**Finding a crystal with the wanted Young's modulus among crystals that contain platinum**

Goal: find which of 10 crystals that contain platinum comes to a Young's modulus of 209.6 GPa, within 7.0 GPa. I ran r2SCAN in the unnamed code, one candidate after another.

For each candidate, the volume per atom from earlier calculations is as follows.

| candidate | structure | volume per atom (Å³) |
|---|---|---|
| NiCu6Pt | Fm-3m | 11.9 |
| PtSi | Pnma | 15.1 |
| ZnPt | P4/mmm | 14.2 |
| TiAlPt2 | P4mm | 15.7 |
| Al2NiPt5 | I4/mmm | 14.2 |
| LaPtBi | half-Heusler | 27.8 |
| PdPt3 | Cu3Au type | 15.2 |
| PtTeS | F-43m | 25.2 |
| ZrPtRuSi2 | I-4m2 | 15.6 |
| NiPtW2 | Pmmm | 14.3 |

I chose the next candidate using a trend from earlier results for crystals that contain platinum: where the volume per atom is larger, the Young's modulus is mostly lower.

The first candidate is NiPtW2, and its Young's modulus comes out as 260.5 GPa. That is too high, so next is a crystal with a larger volume per atom: TiAlPt2, with 15.7 Å³. It gives 143.0 GPa. Linear estimate: volume per atom of about 14.9 Å³. Nearest candidate left: PtSi (15.1 Å³), result 200.3 GPa. After three runs, the search ends without a match. Going by the results so far and the rule I used to pick candidates, the crystal I am after should have a volume per atom between 14.3 Å³ and 15.1 Å³, but none of the untried candidates falls in that range. The closest I got was PtSi, at 200.3 GPa.